**Dependence of the lattice parameter a of RbCl (rock salt) on share of Rb replaced by Cs, with a search for a set value**

At which share of Rb replaced by Cs the lattice parameter a of RbCl (rock salt) reaches 6.745 Å, within 0.020 Å, is determined below by a series of PBEsol calculations in VASP. The available runs are restricted to the settings 0, 25, 50, 75 and 100 %.

Starting at 0 %, the calculation returns 6.543 Å.
Because the initial run was made at the extreme setting and its value was too low, the search could continue in one direction only. At 50 % the value is 6.745 Å.
The result agrees with the target of 6.745 Å within the tolerance, so no further run is needed.